### Screening crystals that contain iodine for a target mean nearest-neighbour distance

Which of 11 crystals that contain iodine has a mean nearest-neighbour distance of 2.5990 Å, within 0.0500 Å? The mean nearest-neighbour distance is calculated with PET-OMat-S in UPET 0.3.1, one candidate at a time.

The mean atomic mass of each candidate is already known:

```
candidate           mean atomic mass (u)
KPtS6I (P312)                       61.5
Ag2IBr (C2/m)                      105.6
NaI (zinc blende)                   74.9
Cs2MnCuI6 (P-3m1)                  114.6
La2Ru2I (P6_3/mmc)                 121.4
Pd8PI (P-4)                        100.9
BaPI (Cc)                           98.4
CuAu3I4 (R-3m)                     145.3
CsI (CsCl type)                    129.9
CuI (wurtzite)                      95.2
InI (CsCl type)                    120.9
```

Guide for the choice: in earlier results for crystals that contain iodine, the mean nearest-neighbour distance was mostly larger where the mean atomic mass was higher.

The calculation for KPtS6I, the first candidate, yields 2.4910 Å.

The result is below the target. We move to a higher mean atomic mass and take CuI (95.2 u), which gives 2.6145 Å.

That is the crystal sought. Search complete after two runs.